Screening crystals that contain lutetium for a target volume per atom

Which of 12 crystals that contain lutetium has a volume per atom of 14.87 Å³, within 0.50 Å³? The volume per atom is calculated with PBE+D3(BJ) in CP2K 2026.2 for one candidate at a time.

Candidates and their known mean atomic mass:

```
candidate          mean atomic mass (u)
LuN (rock salt)                    94.5
LuTe (rock salt)                  151.3
CsLuC2O6 (C2/c)                    42.8
Lu4MgHgS8 (F-43m)                  84.4
LuAl2GaO6 (R3)                     39.5
LuAgSeS (I4_1md)                   98.5
LuAgNF (R3m)                       79.0
LaLuO3 (P3m1)                      72.4
RbLuSe2 (R-3m)                    104.6
Lu2HgS4 (spinel)                   97.0
LuSe (rock salt)                  127.0
Lu2SeS (P4/mmm)                   115.2
```

Earlier results for crystals that contain lutetium show that those with a higher mean atomic mass mostly have a larger volume per atom. This guides the choice of candidates. Starting with LuAgSeS, the calculation gives 21.78 Å³. A candidate with a lower mean atomic mass should bring the value down. The next one is LaLuO3, whose mean atomic mass is 72.4 u, and it gives 14.63 Å³. This crystal satisfies the search for 14.87 Å³. Total: two runs.